### HfTi3O8 (Cmmm): setting the in-plane stress by way of the biaxial strain in the (010) plane

We want the biaxial strain in the (010) plane at which HfTi3O8 (Cmmm) has an in-plane stress of -9.2 GPa, give or take 0.8 GPa. To find it we run CHGNet 0.3.0 calculations with the chgnet package. Now, runs can be done at -1.5, -0.75, +0.75 and +1.5 %, but not at any other setting.

The first run is at -0.75 %, and it comes out at -4.1 GPa. What we have so far is too high. Physics helps here: more stretching needs more tensile stress. Following that, the next setting is -1.5 %, and it gives -8.6 GPa. That result is within the tolerance, and the search ends.